For Ga2CS (R3m), we seek the strain along [0001] under uniaxial stress at which the mean nearest-neighbour distance comes to 2.0883 Å within 0.0005 Å, using PBE calculations in ABINIT 10.8.3. Calculations are available only at -2, -1, 0, +1 and +2 %, so the answer must be chosen from these settings.

At 0 %, the starting point, the result is 2.0856 Å.

Because stretching a crystal usually moves its atoms apart, a value that is too low calls for a move to +1 %. That setting gives 2.0881 Å.

With this result inside the tolerance, the search stops.